At which biaxial strain in its plane does the film height of CrBrO (single layer) reach 5.45 Å, within 0.01 Å? We answer this with PBEsol calculations in Quantum ESPRESSO. Runs can be performed at -3, -1.5, 0, +1.5 and +3 %, but not at any intermediate setting.

The first calculation, at 0 %, yields 5.32 Å. Too low so far. To see which way to move, we add a run at +1.5 %, giving 5.26 Å. By a linear estimate the target lies near -3.2 %. The nearest setting we can use is -3 %, which gives 5.45 Å. This matches the target of 5.45 Å within the tolerance, so the search ends.